The search concerns MgZn2O3 (C2/m) and asks which strain along [100] under uniaxial stress brings its band gap to 1.67 eV, within 0.01 eV. The answer is obtained from PBEsol calculations in Quantum ESPRESSO. Calculations are available only at -0.8, 0, +0.8 and +1.6 %.

Initially, a run is made at 0 %. It returns 1.75 eV.

The value lies above the target, but with only one point the direction in which to proceed is undetermined. A run at −0.8 % gives 1.79 eV.

On a linear estimate from the last two points, the target would be met at about +1.60 %. A run at +1.6 %, the nearest setting available, gives 1.67 eV.

With this result inside the tolerance, the search is complete after three runs.

The table below summarises every run described above, in the sequence in which it was performed.

| strain (%) | band gap (eV) |
|---|---|
| 0 | 1.75 |
| −0.8 | 1.79 |
| 1.6 | 1.67 |